One at a time, candidates from 8 crystals that contain ruthenium are calculated with PBEsol in ABINIT 10.8.3 until one shows a density of 8.065 g/cm³, within 0.300 g/cm³. The mean atomic mass of each candidate is already known and is listed below.

```
candidate,structure,mean atomic mass (u)
Ta2RuW,Heusler,161.70
GaRu,CsCl type,85.40
Ru4Si3Sn,R3,75.91
HfRu,CsCl type,139.78
RuWMo2,Heusler,119.20
ScRu,CsCl type,73.01
K2NbRuO6,Fm-3m,36.82
TaInRu2,Heusler,124.48
```

Earlier results for crystals that contain ruthenium show that those with a higher mean atomic mass mostly have a higher density. This relation guides the choice among the candidates. The calculation for the first candidate, Ta2RuW, yields 16.824 g/cm³. The value exceeds the target, so the search moves to a lower mean atomic mass, taking ScRu (73.01 u). Its result is 7.631 g/cm³. The last two results, joined by a straight line, point to a mean atomic mass of about 77.20 u. The next candidate is Ru4Si3Sn, whose mean atomic mass of 75.91 u comes closest, and it gives 9.003 g/cm³. Taken together, the results and the rule that guided the search place the wanted crystal at a mean atomic mass between 73.01 u and 75.91 u. None of the candidates not yet computed falls in this interval, so the search ends without a match. The closest result is that of ScRu, at 7.631 g/cm³.